Among 15 crystals of four elements, we seek one whose band gap is 2.222 eV within 0.200 eV, calculating candidates one by one with r2SCAN in GPAW. All structures were first relaxed with LDA and then used for these calculations.

The mean atomic mass of each candidate is already known and listed below.

| candidate | mean atomic mass (u) |
|---|---|
| ZnGa2Se2S2 (Cmm2) | 61.0 |
| Ba4HfSnO8 (C2/m) | 69.6 |
| GaIn5As3P3 (Pm) | 80.1 |
| La2LuNbO7 (Ama2) | 59.8 |
| TiAlWC (P-3m1) | 67.7 |
| Ba2ZrPbO6 (P4/mmm) | 66.9 |
| Na2Hg2CS (P-6m2) | 81.9 |
| NaAlSeS (R3m) | 40.3 |
| GaInAsP (R3m) | 72.6 |
| ZnCu2GeTe4 (I-42m) | 96.9 |
| LiFeSeS (P3m1) | 43.5 |
| TiTa5Al2C4 (P3m1) | 87.9 |
| La2TiBiO6 (Fm-3m) | 63.1 |
| SrHfGa10Fe2 (Pmmm) | 76.8 |
| TaAlSi2O8 (I-4m2) | 32.7 |

Within crystals of four elements, those with a higher mean atomic mass have mostly shown a smaller band gap in earlier results, and the selection follows this rule.

First, Na2Hg2CS is calculated, giving a band gap of 0.000 eV. With the result below the target, the search moves to a lower mean atomic mass and takes La2LuNbO7 (59.8 u), which gives 3.297 eV. Following a straight line through the two latest results, the target lies at a mean atomic mass near 67.0 u, so Ba2ZrPbO6 (66.9 u), the nearest remaining candidate, is tried and gives 2.217 eV. After three runs, Ba2ZrPbO6 gives 2.217 eV and meets the target.